Runs at different values of the strain along [0001] under uniaxial stress were performed with r2SCAN in VASP 6.6.1 in order to bring the volume per atom of AlGa5N6 (R3) to 11.218 Å³, within 0.007 Å³. Runs are possible at -1, -0.5, 0, +0.5 and +1 % only, and no other settings were considered.

A first run at 0 % gives 11.256 Å³. Because stretching a crystal usually gives it more volume, and the current value is too high, the search was moved to -0.5 %. There, 11.222 Å³ was obtained. Since the deviation from 11.218 Å³ is within the tolerance, this setting was accepted and the search was terminated after two runs.